Which of the crystals that contain indium has the wanted maximum zone-centre phonon frequency without LO shift

Question: which of these 12 crystals that contain indium reaches a maximum zone-centre phonon frequency without LO shift of 202.9 cm⁻¹, within 20.0 cm⁻¹? I answer it by calculating candidates one by one with PET-OMAD-S in UPET.

I use the known mean atomic mass of the candidates, given in the following table.

```
candidate      structure  mean atomic mass (u)
ScInCdC2           P-4m2                    59
In7As2P5              C2                    79
NbInC2            P6_3mc                    58
Lu2Sc2Ga2InN7       Imm2                    57
Al2In3SbP4            Cm                    64
InBAs2               R3m                    69
In2PdSn2            I4mm                   115
In4SbAs3           P-43m                   101
HfInCu2          Heusler                   105
YSc2InN4          I4/mmm                    44
Ga4In3Sb7            R3m                   105
Sc4AlInSb6            Cm                    88
```

Earlier results for crystals that contain indium show that those with a higher mean atomic mass mostly have a lower maximum zone-centre phonon frequency without LO shift. I use this to choose the next candidate.

First I calculate Sc4AlInSb6: 283.2 cm⁻¹. The result is above the target. Next I try In4SbAs3, whose mean atomic mass is higher (101 u), and obtain 203.6 cm⁻¹. The result is within the tolerance, so this is the crystal I wanted.